### Finding the strain along [001] under uniaxial stress that sets the minimum direct gap of ZrSn3C4 (P-43m)

This search looks for the strain along [001] under uniaxial stress at which the minimum direct gap of ZrSn3C4 (P-43m) comes to 2.145 eV, within 0.007 eV. Each run uses RPBE in PySCF 2.15.1. The structures used here were relaxed with PBEsol before these calculations were made. Only the values 0, +0.5, +1 and +1.5 % can be sampled in the calculations.

A first run at 0 % yields 2.231 eV. Run one used the outermost setting, and the value came out too high. The remaining settings are all on one side. The search moved to +1 %. This run gave 2.143 eV. The result is within the tolerance, so the search stops. In total we made two runs.